**Identifying a crystal of suitable formation energy among crystals that contain zirconium**

The search covers 10 crystals that contain zirconium and seeks a formation energy of -3.16 eV/atom, within 0.08 eV/atom. The formation energy of each candidate is calculated separately with HSE06 in VASP 6.6.1. The table below lists each candidate together with its mean atomic mass, which is known beforehand.

```
candidate  structure  mean atomic mass (u)
Ca2ZrO4       I4/mmm                 33.63
ZrSnO4        I4_1md                 45.66
ZrSnPb2O6     P4/mmm                 72.03
ZrSiSe4     I4_1/amd                 72.53
SrSc2ZrO6     P4/mmm                 36.48
ZrS         wurtzite                 61.64
ZrSiO4         F-43m                 30.55
ZrGe2SnO6     P4/mmm                 45.12
ZrNiO3           R-3                 39.58
Zr2HfTiS8       C222                 55.44
```

The choice of candidates is guided by earlier results for crystals that contain zirconium, in which a higher mean atomic mass mostly coincides with a higher formation energy.

The first candidate is ZrSnO4, with a formation energy of -2.64 eV/atom. Because the result is too high, SrSc2ZrO6 is calculated next. Its mean atomic mass of 36.48 u is lower, and it yields -3.01 eV/atom. From a linear estimate, the target corresponds to a mean atomic mass of about 32.76 u. The search continues with Ca2ZrO4, whose mean atomic mass of 33.63 u is nearest, and obtains -3.20 eV/atom. The crystal therefore meets the requirement, and no further candidate is examined.